Calculations with r2SCAN, performed in VASP 6.6.1, are used to determine the biaxial strain in the (0001) plane at which Si3Sn (P3m1) attains a volume per atom of 23.2 Å³, within 0.1 Å³. No settings other than -1.6, -0.8, 0, +0.8 and +1.6 % are accessible to calculation.

The first run, at 0 %, gives 23.6 Å³.

At this stage the result was too high. It is known that stretching a crystal usually gives it more volume. Accordingly, the search moved to −0.8 %, where the calculated value was 23.2 Å³. As this is within the tolerance of the target value, no further runs were made. The search required two runs.